Using MACE with MACE-MPA-0, we vary the share of Pt replaced by Pd for PtSi (Pnma) until its lattice parameter b comes to 3.5548 Å, within 0.0100 Å. Only the settings 0, 25, 50, 75 and 100 % can be computed, and the search is restricted to them.

The search begins at 0 %, which gives 3.5967 Å. Run one was made at the edge of the available settings. Its value was too high, which leaves settings on one side only. Setting 50 % comes next and gives 3.5038 Å. Drawing a straight line through the last two points gives about 23 %. The nearest setting we can use, 25 %, yields 3.5569 Å. With this, the target is met and the search is complete.